We want a crystal with a Grüneisen parameter of 1.49, to within 0.03, from a list of 9 crystals that contain carbon. The calculations, with PET-OMAD-S in UPET 0.3.1, go one candidate at a time. The table below gives the bulk modulus for each candidate, taken from earlier calculations.

| candidate | structure | bulk modulus (GPa) |
|---|---|---|
| Ti4C3N | Pm-3m | 262.43 |
| MgCO3 | R-3c | 110.25 |
| CaMg2C3N6 | C2/m | 88.48 |
| TiTa3C4 | Pm-3m | 290.46 |
| CdCN2 | R-3m | 92.49 |
| HfTa3C4 | Pm-3m | 289.71 |
| Hf2TiC3 | Immm | 230.45 |
| TiSi2C3 | I-4m2 | 192.71 |
| ZrTa3C4 | Pm-3m | 283.11 |

Among crystals that contain carbon, a higher bulk modulus has mostly gone together with a larger Grüneisen parameter in earlier results, and the search makes use of this. The calculation for CdCN2, the first candidate, gives 1.14. The last result lies below the target, which calls for a higher bulk modulus. The candidate TiSi2C3, at 192.71 GPa, yields 0.60. The rule of thumb does not hold for TiSi2C3, whose result moved away from the target. Other things besides the bulk modulus matter, so the search continues. To bring the value up toward the target, we take TiTa3C4, with a higher bulk modulus of 290.46 GPa. Its result is 1.93. Following a straight line through the latest pair of results gives a bulk modulus of about 258.12 GPa. At 262.43 GPa, Ti4C3N is the closest candidate left, and it gives 1.48. The value now falls within the accepted range around the target, so this is the crystal the search was after.